### Search over thickness of a film with (0001) faces for a prescribed work function of Sc (hcp)

To identify the thickness of a film with (0001) faces giving a work function of 3.572 eV (tolerance 0.001 eV) for Sc (hcp), we performed PBEsol calculations in GPAW at several settings. Runs are available at 5.1, 7.6, 10.2 and 12.7 Å and at no other settings.

We began at 10.2 Å, which yields 3.570 eV. The value falls short of the target. To establish the direction of change, we ran a second calculation at 7.6 Å, which yields 3.553 eV. The previous step increased the deviation from the target. The next setting, 12.7 Å, lies on the opposite side and gives 3.572 eV. With the target of 3.572 eV now matched within the tolerance, the search ends after three runs.

The table below lists all the calculations described above in the order in which they were carried out.

| thickness (Å) | work function (eV) |
|---|---|
| 10.2 | 3.570 |
| 7.6 | 3.553 |
| 12.7 | 3.572 |